Tuning the volume per atom of PbTe (rock salt) through the share of Te replaced by S

The aim of this part of the work was to locate the share of Te replaced by S for which the volume per atom of PbTe (rock salt) equals 33.59 Å³ within a tolerance of 0.40 Å³. The calculations were carried out with PBE in CP2K 2026.2. Since runs are possible only at 0, 25, 50, 75 and 100 %, the answer is restricted to these values.

The search started from 100 %, which gives a value of 27.32 Å³. With the first run at the edge of the range giving too low a value, the search could continue in one direction only, and the run at 75 % then gave 29.67 Å³.

The straight line defined by the last two results crosses the target at approximately 33 %, so the next run was made at 25 %, the nearest available setting. It yields 33.77 Å³. The run at 25 % meets the target with a value of 33.77 Å³, concluding the search after three runs.